We want to find the strain along [0001] under uniaxial stress at which MoSeS (P-3m1) has a density of 6.110 g/cm³, within 0.010 g/cm³. To find it, we use calculations with PBE+D3(BJ), carried out in VASP. Calculations are available only at the following settings: 0, +1.5, +3 and +4.5 %.

At +4.5 %, the first calculation gives 5.950 g/cm³.

The value so far is too low. Since stretching a crystal usually lowers its density, the next setting should lie on the side this indicates, so we try +1.5 %. It gives 6.116 g/cm³. The result lies within the tolerance, so no further runs are needed.